The task: find the pressure at which ZnTe (zinc blende) has a mean nearest-neighbour distance of 2.60 Å, within 0.01 Å. We calculate with MS2 in GPAW 26.7.0. Here the calculation accepts only a few settings, namely 0, 1.5, 3 and 4.5 GPa.

A first calculation at 4.5 GPa gives 2.56 Å.

So far the result is too low. We know that pressure usually brings the atoms closer together. This points us to 1.5 GPa, and the run there gives 2.60 Å. That value lies close enough to the target, 2.60 Å, and we stop after two runs.